Screening of crystals of three elements for a target maximum zone-centre phonon frequency without LO shift

Among 17 crystals of three elements, the one with a maximum zone-centre phonon frequency without LO shift of 853.13 cm⁻¹, within 30.00 cm⁻¹, is sought. The maximum zone-centre phonon frequency without LO shift is calculated for one candidate at a time with SevenNet-0 in SevenNet 0.13.0. The following table lists the mean nearest-neighbour distance of the candidates as determined in earlier calculations.

| candidate | structure | mean nearest-neighbour distance (Å) |
|---|---|---|
| LaH2F | P6/mmm | 2.3772 |
| GaBSb2 | C2/m | 2.6160 |
| HfTiO4 | P-4m2 | 1.9939 |
| LiTaO2 | P6_3/mmc | 2.1433 |
| BaNbO3 | cubic perovskite | 2.2496 |
| YAgF4 | R-3m | 2.3073 |
| Hf4CN2 | I4/mmm | 2.2495 |
| Nb6GaPt | Pm-3 | 2.6726 |
| PtRhRu2 | P3m1 | 2.6870 |
| Li7AgO4 | Cm | 1.9922 |
| Ti2WSi2 | P4/mbm | 2.5084 |
| LiSc4Pb | P-6m2 | 2.9897 |
| TaNb3S8 | P2/m | 2.4013 |
| Hf2SiN4 | Cc | 1.8775 |
| GaIn2P3 | Cc | 2.4490 |
| Nb2CO | Imm2 | 2.2449 |
| Li2CS3 | C2/m | 1.9887 |

For crystals of three elements, a larger mean nearest-neighbour distance has been found in earlier results to go mostly with a lower maximum zone-centre phonon frequency without LO shift, and the selection was guided accordingly.

A first calculation is performed for Li7AgO4 and yields a maximum zone-centre phonon frequency without LO shift of 606.93 cm⁻¹.

A crystal with a smaller mean nearest-neighbour distance is required because the result lies below the target. Hf2SiN4, with a mean nearest-neighbour distance of 1.8775 Å, is calculated next and gives 850.56 cm⁻¹.

This crystal is thus the one sought, and no further candidates were calculated. In total, two runs were made.